**Selection of a crystal from crystals that contain ruthenium by its density of states near the Fermi level**

This search covers 9 crystals that contain ruthenium. It looks for a density of states near the Fermi level of 1.3 states/eV per atom, within 0.1 states/eV per atom. Each run is an rSCAN calculation in Quantum ESPRESSO 7.5 for a single candidate. The calculations used structures relaxed earlier with r2SCAN. For each candidate, the mean atomic mass is already known. It is given below.

| candidate | mean atomic mass (u) |
|---|---|
| TiAlNiRu (P4mm) | 59 |
| Ru3Mo2 (P3m1) | 99 |
| RuMo2Si6 (P-3m1) | 51 |
| NbAlNiRu (P4mm) | 70 |
| TaCo2Ru (P4/mmm) | 100 |
| Ru3Mo2 (P-3m1) | 99 |
| Ni2RuSi6 (P-3m1) | 43 |
| PtRu (P4/mmm) | 148 |
| Ta2NbRu4W (P4mm) | 130 |

Earlier results cover crystals that contain ruthenium. Within this group, the density of states near the Fermi level is mostly higher when the mean atomic mass is higher. This trend guides the next choice.

1. Ni2RuSi6 is calculated first. It gives 0.2 states/eV per atom.
2. The last result is too low. A crystal with a higher mean atomic mass is next. This is PtRu, with a mean atomic mass of 148 u. It gives 1.3 states/eV per atom.

This crystal matches the target of 1.3 states/eV per atom. The search is complete after two runs.